# Search over biaxial strain in the (001) plane for a set mean nearest-neighbour distance of AlIn3Sb3N (Pmm2)

Target: a mean nearest-neighbour distance of 2.576 Å for AlIn3Sb3N (Pmm2), within 0.001 Å. To get there, the biaxial strain in the (001) plane is changed and each run is calculated in UPET with PET-OMat-S. The available settings are -1, -0.5, 0, +0.5 and +1 %, and no others can be run.

Beginning with +0.5 %, the value comes out at 2.589 Å.

Current value too high. As stretching a crystal usually moves its atoms apart, 0 % is the setting to try now. It gives 2.585 Å.

Drawing a straight line through the two latest results points to roughly -1.12 %. At -1 %, the nearest setting, the value is 2.576 Å.

Close enough to 2.576 Å. Stopped after three runs.